Using VASP 6.6.1 with PBE, I determine at which pressure the density of La2ScAlO6 (P4/mmm) is 6.11 g/cm³, to within 0.01 g/cm³. The set of settings I can compute is fixed to 0, 2, 4, 6 and 8 GPa, and no other setting can be checked.

At 0 GPa, the first calculation yields 6.04 g/cm³.

The result so far is too low. Since pressure raises the density, I move to 4 GPa, which gives 6.18 g/cm³.

From a straight line through the last two results, I expect the target near 2.0 GPa. At 2 GPa, the nearest setting I can use, the result is 6.11 g/cm³.

This is close enough to 6.11 g/cm³, so no further run is needed.